### Searching among crystals that contain gold for a chosen mean nearest-neighbour distance

The question here is which of 13 crystals that contain gold has a mean nearest-neighbour distance of 2.4820 Å, within 0.0400 Å. The mean nearest-neighbour distance is calculated with r2SCAN+D3(BJ)-ATM in the unnamed code, one candidate at a time.

Below we list the mean atomic mass of all candidates, which is already known.

| candidate | structure | mean atomic mass (u) |
|---|---|---|
| ScAuF4 | Cmmm | 52.99 |
| GaAuF4 | Cmmm | 57.11 |
| Cu3Au4PdSn4 | C2/m | 129.98 |
| ScAuO2 | P6_3/mmc | 68.48 |
| GaInAu2O4 | C2/m | 80.31 |
| InAuF4 | Cmmm | 64.63 |
| BeAu | P2_13 | 102.99 |
| YAuO2 | R-3m | 79.47 |
| In2Au2SeS3 | C2 | 99.84 |
| LaAuSn | P6_3mc | 151.53 |
| Na3AuI4 | R-3m | 96.69 |
| LaAuGe | P6_3mc | 136.17 |
| AlGaAu2O4 | R-3m | 69.33 |

Since earlier results for crystals that contain gold show that a higher mean atomic mass mostly goes with a larger mean nearest-neighbour distance, this trend serves as a guide in the search.

We begin with LaAuGe, which gives 2.7952 Å.

Since the result is too high, we move to BeAu, whose mean atomic mass of 102.99 u is lower. Its result is 2.4939 Å.

It matches the target of 2.4820 Å, and the search stops with this crystal.